Ni4B3 (C2/c): setting the strain normal to the plane by biaxial strain in the (001) plane

This section looks for the biaxial strain in the (001) plane that brings the strain normal to the plane of Ni4B3 (C2/c) to -1.93 % within 0.20 %. Each run is a PBE calculation in CP2K 2026.2. Calculations are limited to this set: -2, -1, +1 and +2 %.

The first run, at +1 %, gives -1.12 %.

It helps to remember that a crystal that is stretched in a plane usually gets thinner across it. Our value is too high, so +2 % is the next setting on the right side, and it gives -2.05 %.

That falls within the tolerance, so the search is finished.

For the record, interpolation between runs gives about +1.87 % for exactly -1.93 %.